We search 11 films that contain hafnium for a density of states near the Fermi level of 0.438 states/eV per atom, within 0.020 states/eV per atom, running r2SCAN in the unnamed plane-wave code for one candidate at a time.

From earlier calculations, the mean nearest-neighbour distance of each candidate is already known:

| candidate | crystal structure | film | mean nearest-neighbour distance (Å) |
|---|---|---|---|
| HfTaNbC3(010) | Imm2 | 6.7 Å | 2.188 |
| Hf3N2(11-20) | R-3m | 9.6 Å | 2.168 |
| Zr3Hf4TiSi8(001) | – | 12 Å, Ti at the surface | 2.537 |
| Hf2Si(100) | I4/mcm | 6.5 Å | 2.680 |
| HfCo4Ge6(100) | I-42m | 9.2 Å | 2.331 |
| HfRh3(111) | Cu3Au type | 11.2 Å | 2.709 |
| Y4HfN5(110) | I4/m | 10.7 Å | 2.270 |
| ZrHfSi2(001) | – | 12 Å, Zr at the surface | 2.545 |
| Zr13Hf2O10(10-11) | – | 12 Å, Hf at the surface | 2.184 |
| HfNi2Si2(100) | I4/mmm | 5.6 Å | 2.325 |
| HfTa2NbC4(010) | C2/m | 6.3 Å | 2.111 |

Earlier results for films that contain hafnium point to a trend. A larger mean nearest-neighbour distance mostly comes with a higher density of states near the Fermi level, so we pick candidates accordingly. First up is Zr13Hf2O10(10-11), which gives 0.507 states/eV per atom. The value is above the target. A smaller mean nearest-neighbour distance is therefore sought, and HfTa2NbC4(010) (2.111 Å) is calculated next, giving 0.412 states/eV per atom. From the last two results, a linear estimate places the target at a mean nearest-neighbour distance of about 2.131 Å. Among the candidates left, Hf3N2(11-20) with 2.168 Å is nearest. It gives 0.435 states/eV per atom. This crystal meets the target, and the search ends after three runs.